For Mg3ZnO4 (P4/mmm) I wanted the pressure at which the band gap reaches 3.1 eV, within 0.1 eV. I searched for it with PBEsol calculations in the unnamed code. Runs can be done at 0, 5, 10 and 20 GPa and at no other setting.

At 0 GPa, the first run gave 2.6 eV. The first run, made at the limit of the available settings, produced a value that was too low. All remaining candidates therefore lay on one side of it, and of these I took 10 GPa, which gave 2.9 eV. A straight line through the last two runs reaches the target at about 16.7 GPa. The nearest setting available is 20 GPa, and it gave 3.1 eV. Since this lies within the tolerance, no further runs were needed. The search took three runs in total.